Using GPAW with GLLB-SC, we calculate the minimum direct gap of 11 crystals of space group P-3m1, one at a time, looking for a value of 3.1 eV within 0.1 eV. Structural relaxation was done beforehand, with PBEsol. The mean atomic mass needs no calculation, as it is known for all candidates. It is shown in the table below.

```
candidate,mean atomic mass (u)
Sc2O3,27.58
BaSr2Ti3O9,40.01
Sc2AlN3,26.49
CaMg2Bi2,101.33
Pb3Te2Se,159.30
SrZn2As2,73.64
ScAl2N3,23.49
CaMg2As2,47.71
BaCd2As2,102.40
CaMg2Sb2,66.44
Mg2ZnS3,35.03
```

Earlier results for crystals of space group P-3m1 show that those with a higher mean atomic mass mostly have a smaller minimum direct gap, and we use this to guide the choice.

1. Our first candidate, ScAl2N3, gives 3.6 eV.
2. This is too high, so the next candidate should have a higher mean atomic mass: Mg2ZnS3, with 35.03 u. It gives 3.7 eV.
3. This result for Mg2ZnS3 goes against the rule of thumb, moving away from the target. The mean atomic mass is evidently not the only factor, so the search goes on. To bring the value down, we pick a crystal with a higher mean atomic mass: CaMg2As2, at 47.71 u. This gives 3.1 eV.

As this falls within the tolerance, the search ends with this crystal, after three runs in total.